### Which share of Si replaced by Ge brings SiO2 (P6_3/mmc) to the wanted mean nearest-neighbour distance?

We look for the share of Si replaced by Ge at which the mean nearest-neighbour distance of SiO2 (P6_3/mmc) reaches 1.627 Å, within 0.002 Å, and answer this with SevenNet-0 calculations in SevenNet. At present the workflow accepts just the settings 0, 25, 50, 75 and 100 %.

The first run, at 100 %, gives 1.730 Å. At the outermost setting the first run gives a value that is too high. The remaining candidates all lie on one side, and the next run, with 75 %, gives 1.677 Å. By a linear estimate, the target lies at about 51 %. The run at 50 %, the nearest available setting, gives 1.632 Å. The direction is right and the step too small. We go on to 0 % and get 1.615 Å. Drawing a straight line through the last two results, we expect the target at about 35 %. The closest setting we can use is 25 %, which gives 1.621 Å. The target of 1.627 Å lies between the results for 25 % and 50 %, two neighbouring settings, but neither result falls within the tolerance. The closest is 50 %, with 1.632 Å. A straight line between the two results reaches the target at about 39 %.